### A search among crystals of space group P6_3/mmc for a prescribed band gap

This study searches 8 crystals of space group P6_3/mmc for a band gap of 1.31 eV within 0.04 eV. Each candidate is evaluated in turn with r2SCAN+D3(BJ) as implemented in GPAW 26.7.0. The crystal structures had previously been relaxed with PBE+D3(BJ). The candidates and their known values of the mean atomic mass are given in the following table.

| candidate | mean atomic mass (u) |
|---|---|
| InTe | 121.21 |
| GaTe | 98.66 |
| ZnO | 40.69 |
| GaS | 50.89 |
| ZnSe2 | 74.44 |
| SiC | 20.05 |
| GeC | 42.32 |
| GaSe | 74.35 |

The choice of candidates is guided by the observation, from earlier results for crystals of space group P6_3/mmc, that a higher mean atomic mass tends to coincide with a smaller band gap.

For the first candidate, InTe, the calculated band gap is 0.51 eV. The result is below the target, so GaSe, with a lower mean atomic mass of 74.35 u, is calculated next and gives 1.33 eV. This crystal therefore meets the criterion of 1.31 eV, and the search concludes after two runs.